Which of 16 crystals that contain molybdenum has a formation energy of -0.6412 eV/atom, within 0.0300 eV/atom? We calculated the formation energy with PBE+D3(BJ) in GPAW, one candidate at a time. Below, each candidate is listed together with its known mean atomic mass.

```
candidate	mean atomic mass (u)
TiPdMoS6 (Cm)	49.2
WMoTeSe3 (Pmn2_1)	107.4
NbWMo2Te8 (Pm)	124.1
MoTeSe (Pmma)	100.8
WMoP2F2 (P-6m2)	63.3
TaMoI2N2 (P-6m2)	93.1
Ti2Mo2Se5S3 (P3m1)	64.9
VMoTeS3 (Pmn2_1)	61.8
VMoTeSeS2 (P3m1)	69.6
WMoSeS3 (Cm)	75.8
Re2WMoTe8 (Pm)	139.4
WMoTe4 (Pm)	131.7
Mo2TeSe2S (P-3m1)	84.9
Mo2TeS3 (P3m1)	69.3
W3MoTe3Se4S (Pm)	114.9
NbWMo2S8 (P3m1)	60.4
```

Among crystals that contain molybdenum, a higher mean atomic mass has mostly been found together with a higher formation energy in earlier results, and the selection of candidates was guided accordingly.

1. For VMoTeSeS2, the first candidate, the calculation yields -0.7274 eV/atom.
2. Since the result is too low, Mo2TeSe2S, whose mean atomic mass is higher at 84.9 u, was calculated next, giving -0.6335 eV/atom.

As this value matches the target within the tolerance, the search ends with this crystal, after two runs in total.